# The thickness of a film with (10-10) faces at which K2GeF6 (P-3m1) reaches the wanted electron affinity

The question was which thickness of a film with (10-10) faces brings the electron affinity of K2GeF6 (P-3m1) to 1.378 eV, give or take 0.009 eV. I answered it with PBEsol runs in GPAW 26.7.0. We can only run it at 4.9, 9.7, 14.6 and 19.5 Å.

The first run, at 14.6 Å, gave 1.359 eV. The value was too low. With one point I didn't know the direction, so I tried 19.5 Å. That gave 1.382 eV. This lies within the tolerance of the target. The search took two runs.